# Search among crystals of two elements for a target Young's modulus

This search looks among 11 crystals of two elements for a Young's modulus of 80.92 GPa, within 10.00 GPa, calculating one candidate at a time with vdW-DF in SIESTA. Earlier calculations give the volume per atom for each candidate, as listed below.

```
candidate             volume per atom (Å³)
ZnCu (CsCl type)                     13.77
ZnO (rock salt)                      10.51
LiMg (CsCl type)                     20.60
Si3N4 (P6_3/m)                       10.86
OsS2 (Pa-3)                          16.01
ZnO (zinc blende)                    12.87
ZnO (P4_2/mnm)                       13.41
Co3Mo (Cu3Au type)                   11.93
LiAg (CsCl type)                     16.66
TaCo3 (Cu3Au type)                   12.43
Mg2Si (antifluorite)                 22.17
```

Earlier results for crystals of two elements show that those with a larger volume per atom mostly have a lower Young's modulus, and this guides the choice. For the first candidate, ZnO (P4_2/mnm), the result is 108.50 GPa. ZnCu follows, as its volume per atom of 13.77 Å³ is larger and the last result was too high. The result is 83.51 GPa. Here the result falls within the tolerance, identifying this crystal as the one looked for.